At which biaxial strain in the (0001) plane does the mean nearest-neighbour distance of Si3Sn (P3m1) reach 2.4054 Å, within 0.0020 Å? We answer this with PBEsol calculations in Quantum ESPRESSO. The available settings are -2, -1, 0, +1 and +2 %, and no others can be used for a run.

Our first calculation is at 0 %. It gives 2.4150 Å.

At this point the value is too high. Recall that stretching a crystal usually moves its atoms apart. Following this, we move to -1 %, which gives 2.4059 Å.

That is within the tolerance, and the search ends here.